The pressure at which the change in volume per atom of MgGeO3 (I4/mcm) reaches −2.3 %, within 0.2 %, was sought by calculations at the rigid-ion Morse level with LAMMPS 22 Jul 2025. For this search, computations are limited to the settings 2.5, 5, 7.5 and 10 GPa.

The search was started at 7.5 GPa. The result was −3.2 %. The first value lies below the target. To establish which way to proceed, a second run was carried out at 5 GPa. The result was −2.2 %.

The value of −2.2 % at 5 GPa satisfies the target. The search was ended after two runs. The setting at which exactly −2.3 % would be obtained is estimated by interpolation at about 5.25 GPa.